Search among 14 films that contain tantalum for a density of states near the Fermi level of 0.93 states/eV per atom, within 0.03 states/eV per atom. Each candidate is calculated separately with PBEsol, using GPAW.

The following table lists the mean nearest-neighbour distance of each candidate, known from earlier calculations.

| candidate | crystal structure | film | mean nearest-neighbour distance (Å) |
|---|---|---|---|
| TaWSi(010) | – | 9 Å, Ta at the surface | 2.53 |
| TaCo3(111) | Cu3Au type | 10.4 Å | 2.50 |
| Ta2Mo(110) | – | 14 Å, Mo at the surface | 2.70 |
| TaB(001) | Cmcm | 4.7 Å | 2.07 |
| Sc2TaN3(110) | – | 10 Å, Ta at the surface | 2.14 |
| TaNb2CN2(110) | I4mm | 4.4 Å | 2.14 |
| TiTa2Si6(001) | C222 | 6.6 Å | 2.57 |
| TaVP2(100) | Imm2 | 6.4 Å | 2.35 |
| Ta5Ga9Cd6(100) | – | 10 Å, Cd at the surface | 2.73 |
| TiTaAl6(010) | C2/m | 3.8 Å | 2.66 |
| TaC(001) | rock salt | 6.7 Å | 2.15 |
| TaNbCS(010) | Imm2 | 6.3 Å | 2.22 |
| TiTaSi2(010) | P-6m2 | 5.8 Å | 2.52 |
| TaNbSi4(0001) | – | 9 Å, Nb at the surface | 2.56 |

Within films that contain tantalum, earlier results show that candidates with a larger mean nearest-neighbour distance mostly have a higher density of states near the Fermi level. The next candidate is chosen accordingly. TaNbCS(010) is calculated first and gives 0.60 states/eV per atom. Since the value is below the target, we move to a larger mean nearest-neighbour distance and take TiTaSi2(010), whose mean nearest-neighbour distance is 2.52 Å. The result is 0.78 states/eV per atom. The value is below the target. The next candidate, TiTaAl6(010), has a larger mean nearest-neighbour distance of 2.66 Å and yields 0.95 states/eV per atom. This crystal meets the target 0.93 states/eV per atom within the tolerance, so it is the one sought. The search ends after three runs.